## Tuning the band gap of PbS (rock salt) by biaxial strain in the (001) plane

This search looks for the biaxial strain in the (001) plane at which PbS (rock salt) has a band gap of 0.434 eV, within 0.006 eV. Each run uses PBE in Elk 10.4.9. Runs are available only at -1, -0.5, 0, +0.5 and +1 %.

Starting at 0 %, the calculation gives 0.494 eV. The result is too high. To learn the direction, a second run is made at -0.5 %. It gives 0.465 eV. A linear estimate from the last two runs puts the target near -1.03 %. The closest setting is -1 %, which gives 0.432 eV. No further runs are needed. The tolerance is met.